## Searching crystals that contain scandium for a crystal with a wanted density

Among 13 crystals that contain scandium, we look for a density of 4.6 g/cm³, allowing 0.2 g/cm³. Candidates are calculated one after another with PBEsol+U in VASP 6.6.1. The candidates and their known mean atomic mass are as follows.

\begin{tabular}{lrr}
\hline
candidate & structure & mean atomic mass (u) \\
\hline
ScAl & CsCl type & 35.97 \\
Sr2ScVO6 & P4/mmm & 36.71 \\
ScVPb2O6 & P4/mmm & 60.63 \\
ScNiSb & half-Heusler & 75.14 \\
ScZnAlO4 & R3m & 28.76 \\
ScNiBi & half-Heusler & 104.21 \\
CuScO2 & R-3m & 35.12 \\
MgSc & CsCl type & 34.63 \\
ScAg & CsCl type & 76.41 \\
ScAlBi2O6 & P4/mmm & 58.59 \\
LuScAl2O6 & P4/mmm & 36.99 \\
ScAlCu2O4 & C2/m & 32.88 \\
ScZnInO4 & R3m & 41.31 \\
\hline
\end{tabular}

Since earlier results for crystals that contain scandium mostly pair a higher mean atomic mass with a higher density, we choose candidates accordingly.

Our first calculation, for ScVPb2O6, yields 8.1 g/cm³. The result is above the target. Next is ScAlCu2O4, with a lower mean atomic mass of 32.88 u, giving 4.9 g/cm³. The last two results point, on a straight line, to a mean atomic mass of about 30.28 u. The nearest remaining crystal is ScZnAlO4, with 28.76 u, giving 4.5 g/cm³. This is the crystal we were after, which completes the search.